## Searching crystals of space group P4/mmm that contain oxygen for a target bulk modulus

Which of these 9 crystals of space group P4/mmm that contain oxygen has a bulk modulus of 105.8 GPa, to within 2.0 GPa? We find out by calculating candidates one after another with PBE in VASP. We already have the formation energy of every candidate from earlier calculations. The table sums it up.

```
candidate  formation energy (eV/atom)
Ba2TaAlO6                      -2.937
TiPbSeO2                       -1.599
NaLaZr2O6                      -3.173
Ba2ZrNbO6                      -3.055
Sr2GaSbO6                      -2.171
CaCuO2                         -1.787
Li6IClO2                       -1.688
Ca2ZrTiO6                      -3.103
Sr2ZrPbO6                      -2.437
```

Among crystals of space group P4/mmm that contain oxygen, those with a higher formation energy mostly have a lower bulk modulus, judging by earlier results. That shapes which candidate we try.

Our first run is on Ca2ZrTiO6, which gives 164.3 GPa. Above target, so on to Sr2GaSbO6, where the formation energy is higher (-2.171 eV/atom). It gives 142.1 GPa. That is too high, so we move to a crystal with a higher formation energy: TiPbSeO2, at -1.599 eV/atom. It gives 104.4 GPa. This crystal fits the requirement, which wraps up the search after three runs.